Matching a wanted band gap with one of the crystals that contain indium

The task: among 8 crystals that contain indium, find one with a band gap of 0.56 eV, within 0.04 eV. Each candidate takes a PBEsol+U calculation in SIESTA 5.4.2, run one after another. This table lists the known mean atomic mass of each candidate.

```
candidate   structure  mean atomic mass (u)
GaIn2Cu3O6      P-3m1                  48.8
InCuSe2      P6_3/mmc                  84.1
AlInCu2O4       P-3m1                  41.6
ScInCu2O4        C2/m                  43.9
InCuO2       P6_3/mmc                  52.6
CuInS2       P6_3/mmc                  60.6
NaInO2           R-3m                  42.5
GaInCu2O4       P-3m1                  47.0
```

In earlier results for crystals that contain indium, the band gap mostly falls as the mean atomic mass rises, so a higher mean atomic mass points to a smaller band gap. This guides our choice.

Candidate one is InCuSe2, and its band gap is 0.26 eV. That is too low, so the next crystal should have a lower mean atomic mass: InCuO2, with 52.6 u. It gives 0.35 eV. Since the value is too low, the next candidate has a lower mean atomic mass: GaInCu2O4 with 47.0 u, giving 0.51 eV. A straight line through the last two results puts the target at a mean atomic mass of about 45.2 u. Of the crystals left, ScInCu2O4 (43.9 u) comes nearest, and it gives 1.27 eV. After four runs, we stop. The results and the search rule point to a mean atomic mass between 43.9 u and 47.0 u for the wanted crystal. No candidate left untried has a value there. The nearest we found was 0.51 eV, for GaInCu2O4.